The goal is a lattice parameter a of 8.01 Å for SrTiNbSnO6 (F-43m), within 0.01 Å. We vary the pressure and calculate each setting with CHGNet 0.3.0 in the chgnet package. We can run the calculations only at 0, 2.5, 5 and 7.5 GPa.

Our first run uses 0 GPa and returns 8.04 Å.

So far the result is too high. We know that pressure usually shortens the lattice parameters, so the next run uses 2.5 GPa and gives 8.01 Å. That is close enough to the target of 8.01 Å, and the search ends.